# The pressure at which CdSe (wurtzite) reaches a target change in volume per atom

To find the pressure for which the change in volume per atom of CdSe (wurtzite) is -6.3 % (within 0.4 %), I ran a series of PBEsol calculations in VASP. Only 2, 4, 6 and 8 GPa can be used as settings.

At 8 GPa, the first calculation yields -11.0 %. The value from the first run, taken at an end of the range, was too low. The settings left to try all lie on the same side of it. Of these, 4 GPa is next, with a result of -6.4 %. That is close enough to the target of -6.3 %, and no further runs were needed.